The aim is to find the pressure at which GaIn3Pt2 (P-4m2) has a mean nearest-neighbour distance of 2.728 Å, within 0.002 Å. Method: PBE in GPAW. The available settings are 0, 1.5, 3 and 4.5 GPa, and no others can be run.

Starting at 0 GPa gives 2.740 Å. 1.5 GPa comes next, because pressure usually brings the atoms closer together and the value so far is too high. It gives 2.727 Å. The result lies within the tolerance, so no further run is needed.